# Finding the strain along [010] under uniaxial stress that gives Ti4IrW3Si8 (Pm) its wanted volume per atom

Calculations with PBEsol in VASP tell us at which strain along [010] under uniaxial stress the volume per atom of Ti4IrW3Si8 (Pm) equals 14.159 Å³ within 0.007 Å³. Only the settings 0, +1, +2 and +3 % are available for a run, and the search stays within them.

At 0 %, the first calculation yields 14.120 Å³. So far the value is too low. We know that stretching a crystal usually gives it more volume. This points to +2 % as the next setting, and it yields 14.208 Å³. The last two runs, joined by a straight line, point to about +0.9 %. At +1 %, the nearest available setting, we find 14.158 Å³. The search ends here, since the result matches 14.159 Å³ within the tolerance.